### Finding the pressure that gives Hf2WSiC4 (P3m1) its desired volume per atom

At which pressure does the volume per atom of Hf2WSiC4 (P3m1) reach 13.13 Å³, within 0.02 Å³? Calculations with PET-OMAD-S in UPET are used to answer this question. Calculations are available only at the following settings: 0, 2, 4 and 6 GPa.

The search begins at 0 GPa, where the result is 13.54 Å³.
It is well established that pressure lowers the volume per atom. As the current result was too high, the setting 2 GPa was the sensible next choice, and it returned 13.39 Å³.
Drawing a straight line through the last two points places the target near 5.5 GPa. The run is made at 6 GPa, the nearest possible setting, and returns 13.12 Å³.
The value is acceptably close to 13.13 Å³, and no further runs are required.